Which of 12 films that contain germanium has an ionisation energy of 4.56 eV, within 0.10 eV? To answer this, we calculate the ionisation energy of one candidate after another with PBEsol in SIESTA. The crystal structures used here had previously been relaxed with PBE. For each candidate, the band gap has already been calculated. The table gives these values.

```
candidate	crystal structure	film	band gap (eV)
Si2GeN4(010)	P2_1/m	7.5 Å	0.863
SiGeO4(010)	P2_1/c	6.6 Å	2.732
Al4GeO8(001)	C2/m	22.9 Å	1.781
In2Ge2O7(110)	C2/m	15.9 Å	1.287
MgGeP2(110)	I-42d	6.2 Å	0.521
Ag2GeS3(010)	Cmc2_1	3.5 Å	1.674
SnGeSiC(11-20)	R3m	7.5 Å	0.167
GeSnO4(010)	P2_1/c	7.0 Å	1.501
SiGeSn(010)	Cm	8.4 Å, H-capped	1.198
SiGe(10-10)	R-3m	5.7 Å, H-capped	1.583
Si3Ge(100)	C2	10.1 Å, H-capped	0.331
Ge2Sn(11-20)	P3m1	4.3 Å, H-capped	1.615
```

Among films that contain germanium, a larger band gap has mostly gone together with a higher ionisation energy in earlier results. We use this tendency to choose among the candidates.

The search starts at Ge2Sn(11-20), whose calculated ionisation energy is 4.91 eV.

As the result is too high, we proceed to GeSnO4(010), whose band gap of 1.501 eV is smaller. The calculation gives 7.91 eV.

The result for GeSnO4(010) has moved away from the target, contrary to the rule of thumb. Evidently the band gap is not all that determines the outcome. The search continues. Since the value is too high, the next candidate should have a smaller band gap. We choose SnGeSiC(11-20) (0.167 eV), which gives 4.47 eV.

This crystal is therefore the one sought, and the search ends here.